For MgZn2CdO4 (R3m), we searched for the biaxial strain in the (11-20) plane at which the minimum direct gap equals 0.398 eV to within 0.005 eV, using PBEsol as implemented in Quantum ESPRESSO. Runs could be performed only at 0, +0.75, +1.5 and +2.25 %.

A first run at 0 % gives 0.490 eV. Because the first run was made at an extreme setting and its value came out too high, the search can move in one direction only. With +0.75 %, the result is 0.464 eV.

Fitting a straight line to the last two points gives an estimate of about +2.65 %. The next run is at the nearest available setting, +2.25 %, and gives 0.397 eV. With this, the target of 0.398 eV is met within the tolerance, and the search is finished after three runs.